The pressure at which MgPbS2 (R3m) reaches the volume per atom I was after

My question here is simple: what pressure brings the volume per atom of MgPbS2 (R3m) to 25.9 Å³, give or take 0.2 Å³? To find out, I ran LDA calculations in SIESTA 5.4.2. Only the following settings could be computed: 0, 1.5, 3 and 6 GPa.

I began with 0 GPa, which gives 27.5 Å³.

So far the value was too high. It is well established that pressure lowers the volume per atom, so the next setting to try was 3 GPa, and it gave 25.9 Å³. Since this is within the tolerance, there was no need for another run.